Target: a mean nearest-neighbour distance of 2.1351 Å for ZnBeS2 (P-4m2), within 0.0020 Å. Setting varied: pressure. Method: SCAN in VASP 6.6.1. Values are available at 0, 1.5, 3 and 6 GPa. Other settings have no entries.

The search begins at 1.5 GPa, with a result of 2.1657 Å.
The current value is too high. The next setting is 3 GPa, because pressure usually brings the atoms closer together. The result is 2.1549 Å.
A linear estimate places the target at about 5.7 GPa. So the next run is at 6 GPa, which gives 2.1347 Å.
The result is within the tolerance, so no further run is needed.

Below is the full list of runs, in the order they were made.

| pressure (GPa) | mean nearest-neighbour distance (Å) |
|---|---|
| 1.5 | 2.1657 |
| 3 | 2.1549 |
| 6 | 2.1347 |